Among 13 crystals that contain niobium, we look for one with a formation energy of -1.6279 eV/atom, to within 0.0600 eV/atom. Each candidate is calculated in turn, with PET-OMAD-S in UPET.

From earlier calculations we already know the volume per atom of each candidate:

```
candidate           volume per atom (Å³)
NbC (WC type)                     11.325
Zr2NbCN2 (P3m1)                   11.587
HfNbAlC (P-3m1)                   15.293
ScNb3Re2 (Imm2)                   17.661
Ta2Nb2C3 (R3m)                    12.166
NbMoSi (Fmmm)                     15.037
TiNbSiGe (Pmm2)                   15.601
NbAsP (Cm)                        16.711
TaNbMo2 (Cmmm)                    16.335
Zr2TaNbN4 (P2_1/m)                11.028
NbMo3 (P2/m)                      15.801
Nb6GaSb (Pm-3)                    17.441
Ta2NbCN2 (Amm2)                   11.471
```

Earlier results for crystals that contain niobium show that those with a larger volume per atom mostly have a higher formation energy. We use this to guide the choice.

The first candidate is NbAsP, and its formation energy comes out as -0.6685 eV/atom. Too high, so we move to a smaller volume per atom and try Ta2Nb2C3 (12.166 Å³), which gives -0.6197 eV/atom. The result for Ta2Nb2C3 moved away from the target, against the rule of thumb, so the volume per atom is not all that counts. We carry on with the search. Since the result is above the target, we pick Zr2TaNbN4, with a smaller volume per atom of 11.028 Å³. Result: -1.6377 eV/atom. Close enough to -1.6279 eV/atom. This crystal is the one we were after.